The aim is to find the biaxial strain in the (100) plane at which the mean nearest-neighbour distance of Al2Cu (I4/mcm) reaches 2.537 Å, to within 0.003 Å. The mean nearest-neighbour distance is calculated with EAM in LAMMPS. Calculations are available only at the following settings: -2.4, -1.2, 0, +1.2 and +2.4 %.

Starting at −2.4 %, the result is 2.491 Å. It is known that stretching a crystal usually moves its atoms apart. With the current value too low, the next run therefore uses −1.2 % and returns 2.507 Å. Drawing a straight line through the last two results gives about +1.0 % for the target. The run is made at +1.2 %, the nearest available setting, and yields 2.536 Å. The result agrees with the target of 2.537 Å within the tolerance, so the search stops here.

All of the runs mentioned so far are collected below, in the sequence in which they were made.

| strain (%) | mean nearest-neighbour distance (Å) |
|---|---|
| −2.4 | 2.491 |
| −1.2 | 2.507 |
| 1.2 | 2.536 |